## Which biaxial strain in the (0001) plane sets the density of TiSiC2 (P3m1) to a given value

Target: density of TiSiC2 (P3m1) equal to 3.563 g/cm³ within 0.009 g/cm³, varying biaxial strain in the (0001) plane. Method PBEsol, code ABINIT 10.8.3. Only 0, +1, +2 and +3 % can be run, and nothing in between.

First run, at 0 %: 3.582 g/cm³.

Current result: too high. Stretching a crystal usually lowers its density, so the correction points one way, and +2 % is the next run. It gives 3.489 g/cm³.

With the target between the values at 0 % and +2 %, a run at +1 % gives 3.535 g/cm³.

Result: no match. The neighbouring settings 0 % and +1 % straddle 3.563 g/cm³, and neither is within the tolerance. 0 % is nearest, at 3.582 g/cm³, and a linear estimate between them places the target at about +0.4 %.